## Identifying a crystal with a prescribed elastic constant C11 among crystals that contain calcium

The aim is to identify which of 12 crystals that contain calcium has an elastic constant C11 of 282 GPa, to within 10 GPa. The elastic constant C11 is calculated with r2SCAN in the unnamed code, one candidate at a time. For each candidate, the formation energy has been determined in previous calculations, as summarised in the table below.

| candidate | formation energy (eV/atom) |
|---|---|
| CaCu5 (P6/mmm) | −0.113 |
| Ca4BiPO (I4mm) | −1.812 |
| Ca3GeAs (Pm-3m) | −0.627 |
| CaSn3Se4 (Pm-3m) | −0.891 |
| CaGeO3 (cubic perovskite) | −2.423 |
| Ca2ZrTiO6 (P4/mmm) | −3.370 |
| CaSn2PbO6 (P4/mmm) | −1.938 |
| Ca3La3Pb2 (R-3m) | −0.468 |
| Ca2MgTeO6 (Fm-3m) | −2.457 |
| Ca2Ge (antifluorite) | −0.725 |
| Ca6SiSnN2 (Fm-3m) | −0.845 |
| CaAl2Te4 (P-42m) | −0.839 |

Among crystals that contain calcium, a higher formation energy has generally been found to accompany a lower elastic constant C11 in earlier results. The selection of candidates is guided accordingly. The first candidate is Ca4BiPO, with an elastic constant C11 of 112 GPa. This value is too low, so a crystal with a lower formation energy is considered next: Ca2ZrTiO6, whose formation energy is −3.370 eV/atom. It gives 311 GPa. Since the result exceeds the target, the next candidate is chosen with a higher formation energy. This is Ca2MgTeO6, with a formation energy of −2.457 eV/atom, and its calculation yields 275 GPa. The deviation from the target lies within the tolerance. This crystal is accordingly the one sought, found after three runs.